# Finding the right strain along [010] under uniaxial stress for a chosen minimum direct gap in CuBiSCl2 (Cmcm)

We set out to find which strain along [010] under uniaxial stress gives CuBiSCl2 (Cmcm) a minimum direct gap of 0.52 eV, within 0.01 eV, by calculating with PBE in GPAW. Only certain settings are open to the calculations here, namely -3, -2, -1 and 0 %.

At 0 %, the starting point, the result is 0.63 eV. The search began at an extreme setting, and the result came out too high. That leaves settings on one side only. Trying −2 % next gives 0.55 eV.

A straight line through the last two runs reaches the target at about −2.8 %. The nearest available setting is −3 %, which gives 0.51 eV. That lies within the tolerance, and no further runs are needed.